The density of FeCo (CsCl type) is calculated at several values of biaxial strain in the (001) plane with PBEsol in VASP 6.6.1, until it reaches 8.78 g/cm³ to within 0.01 g/cm³. Calculations are available only at -3.6, -2.4, -1.2 and 0 %.

Starting at -3.6 %, the result is 8.91 g/cm³. At this stage the result is too high. It is known that stretching a crystal usually lowers its density, so the search moved to -2.4 %, which gave 8.85 g/cm³. A linear estimate from the last two runs puts the target at roughly -1.0 %. The closest setting available is -1.2 %, and it gives 8.78 g/cm³. The result is within the tolerance, and no further runs are needed.